### Searching crystals that contain beryllium for a target maximum zone-centre phonon frequency without LO shift

Question: which of 15 crystals that contain beryllium has a maximum zone-centre phonon frequency without LO shift of 934 cm⁻¹, within 20 cm⁻¹? The maximum zone-centre phonon frequency without LO shift is calculated one candidate at a time with PBEsol in the unnamed plane-wave code.

The candidates and their bulk moduli, as found in earlier calculations, are as follows.

| candidate | bulk modulus (GPa) |
|---|---|
| ZnBeS2 (I-42d) | 88 |
| Be4HgSe4S (Imm2) | 75 |
| BeHg2S3 (Imm2) | 69 |
| BeAg2GeS4 (I-4) | 76 |
| BeCd5Se3S3 (P3m1) | 59 |
| BeCd5Te4Se2 (P3m1) | 46 |
| KBeN (Cmce) | 55 |
| Zn4BeSe5 (I-4) | 68 |
| BeAgN (P2_1/c) | 117 |
| ZnBeTe2 (Pmc2_1) | 55 |
| Be4Te3O (P-43m) | 78 |
| Be4Se3O (P-43m) | 98 |
| Na2BeSnS4 (I-4) | 36 |
| Be2Cd2Te3Se (C2) | 53 |
| BeInN (P2_1/c) | 82 |

Among crystals that contain beryllium, a higher bulk modulus has mostly gone with a higher maximum zone-centre phonon frequency without LO shift in earlier results. The search uses this to pick candidates. ZnBeS2 is calculated first and gives 569 cm⁻¹. Too low, so a crystal with a higher bulk modulus is next: BeAgN (bulk modulus 117 GPa). It gives 938 cm⁻¹. This crystal meets the target within the tolerance. The search stops here.